The question here is which pressure brings the band gap of Sc2AlGaO6 (Cm) to 4.01 eV within 0.02 eV. It is answered with PBE calculations in Quantum ESPRESSO. The choice is limited to 0, 2.5, 5 and 7.5 GPa, because runs were possible only at these settings.

We start at 0 GPa, which gives 3.71 eV. With the first run at the limit of the range and its value too low, only the settings on the far side were left to try. 2.5 GPa came next and gave 3.88 eV. A linear estimate from the last two runs puts the target at about 4.4 GPa, so the next run is at 5 GPa, the nearest setting available. It gives 4.02 eV. The difference from the target is within the tolerance, and the search was complete after three runs.